We search 11 crystals of space group Cmcm for a volume per atom of 21.85 Å³ within 0.70 Å³, computing one candidate at a time with PBE in the unnamed code.

For each candidate you already know the mean atomic mass, as listed here.

| candidate | mean atomic mass (u) |
|---|---|
| HgTe | 164.09 |
| ScTa | 112.95 |
| Cu4Sn3 | 87.19 |
| In | 114.82 |
| Ba | 137.33 |
| HfSi2 | 78.22 |
| WGe | 128.24 |
| MgNb2O4 | 39.16 |
| CuGe | 68.09 |
| ScGe | 58.79 |
| AlNi2 | 48.12 |

We pick candidates with a simple rule that holds for crystals of space group Cmcm: a higher mean atomic mass usually comes with a larger volume per atom.

1. The first candidate is HfSi2, and its volume per atom comes out as 16.39 Å³.
2. The result lies below the target. You move to a higher mean atomic mass and pick Cu4Sn3 (87.19 u), which yields 18.02 Å³.
3. Joining the last two results by a straight line, you expect the target at a mean atomic mass of about 108.27 u. You pick ScTa, at 112.95 u, and get 21.44 Å³.

The value is close enough to 21.85 Å³, so this crystal is the answer.